### Finding the pressure that gives Mg2Sn (Fm-3m) a chosen volume per atom

The task is to find the pressure at which Mg2Sn (Fm-3m) has a volume per atom of 19.24 Å³, within 0.40 Å³, using PBEsol in the unnamed plane-wave code. The choice is limited to -2, -1, 0, 0.9, 2.1, 9, 15, 22.5 and 30 GPa, since runs are possible only there.

At 0 GPa, the first run gives 25.58 Å³. 15 GPa comes next and gives 20.56 Å³. It was chosen because the value so far is too high and pressure lowers the volume per atom. A straight line through the last two runs reaches the target at about 18.94 GPa. The nearest available setting, 22.5 GPa, gives 19.23 Å³. That is close enough to 19.24 Å³. The search needed three runs in all.